Selecting from crystals that contain nickel by density

Which of 11 crystals that contain nickel has a density of 10.368 g/cm³, to within 0.100 g/cm³? We calculate the density with PBEsol in VASP, one candidate at a time. The mean atomic mass is already known for every candidate and is listed below.

```
candidate      structure  mean atomic mass (u)
Al4Ni2Ru2Mo         P3m1                    58
In5Ni6Pd            Imm2                    86
In2Ni3Bi2           C2/m                   118
Co2NiPtSi2Ge2       I4mm                    72
Fe6CoNiB8             C2                    34
La2Ga4NiPd          Amm2                    90
CoNi2Pd              R3m                    71
Mn3CoNi8            Pmmm                    58
HfNbNi2           P4/mmm                    97
Ni6Pt2Si3Ge         P3m1                    75
Al8Co3NiCu3Pt       Pmm2                    52
```

For crystals that contain nickel, previous results suggest that the density is mostly higher where the mean atomic mass is higher. The choice is guided by this.

The first candidate is Fe6CoNiB8, with a density of 7.215 g/cm³.

To bring the value up, we pick In5Ni6Pd, whose mean atomic mass of 86 u is higher. This yields 8.749 g/cm³.

The value is below the target, so we turn to a crystal with a higher mean atomic mass. For In2Ni3Bi2, at 118 u, the result is 10.302 g/cm³.

Since the result lies within the tolerance, this is the crystal sought and no further candidates need checking.